Finding the biaxial strain in the (001) plane at which In3Sb3Te8Se (Cm) reaches a target density

Which biaxial strain in the (001) plane gives In3Sb3Te8Se (Cm) a density of 6.639 g/cm³? We accept results within 0.004 g/cm³. The calculations use UPET with PET-OMat-S+D3(BJ). Only a fixed set of settings can be used. These are -1.6, -0.8, 0, +0.8 and +1.6 %.

At −0.8 %, the first run gives 6.705 g/cm³. The last run gives a value that is too high. The next setting follows from the fact that stretching a crystal usually lowers its density. It is 0 %, and it gives 6.678 g/cm³. Fit a straight line to the last two points. It predicts the target at about +1.16 %. So we try +0.8 %, which gives 6.651 g/cm³. Still not there. We continue in the same direction to +1.6 %, which gives 6.631 g/cm³. No setting meets the target. The target of 6.639 g/cm³ lies between the results for +0.8 % and +1.6 %, which are neighbours. Neither result is within the tolerance. The closest is +1.6 %, with 6.631 g/cm³. A straight line between the two results reaches 6.639 g/cm³ at about +1.28 %.